The aim was to find the strain along [001] under uniaxial stress at which the density of LaTiAlPbO6 (F-43m) reached 7.516 g/cm³, within 0.005 g/cm³. Calculations with PBEsol in VASP were used to answer this. Calculations could be carried out only at 0, +1, +2 and +3 %.

Starting at 0 %, the calculated value was 7.545 g/cm³. The run left the value too high. As stretching a crystal usually lowers its density, the setting was moved to +2 %, and the result was 7.483 g/cm³. Following a straight line through the last two points, the target was expected at about +0.9 %. The next run, at +1 %, gave 7.515 g/cm³. This met the tolerance, and no further runs were needed. In total, three runs were made.